### Adjustment of strain along [100] under uniaxial stress to reach a chosen volume per atom for AgAu (P4/mmm)

This section determines the strain along [100] under uniaxial stress at which the volume per atom of AgAu (P4/mmm) reaches 16.72 Å³, within 0.01 Å³. The answer is obtained from EAM calculations in LAMMPS. The available runs are restricted to the settings -1, 0, +1 and +2 %.

The initial run is made at 0 % and gives 16.75 Å³. It is known that stretching a crystal usually gives it more volume. With the present value too high, the appropriate next setting is -1 %, and it gives 16.72 Å³. This meets the target within the tolerance, and the search is concluded.